# Dependence of the mean nearest-neighbour distance of Ta (bcc) on share of Ta replaced by W

This section finds the share of Ta replaced by W giving Ta (bcc) a mean nearest-neighbour distance of 2.79 Å, within 0.01 Å, using EAM calculations in LAMMPS. Calculations are available only at 0, 25, 50, 75 and 100 %.

Starting value: 2.82 Å at 25 %.

The value is above the target, and the direction of change is not yet known. A second run at 0 % gives 2.86 Å.

A straight line through the last two runs reaches the target at about 44 %. The nearest available setting is 50 %, which gives 2.79 Å.

The result matches 2.79 Å within the tolerance. The search ends after three runs.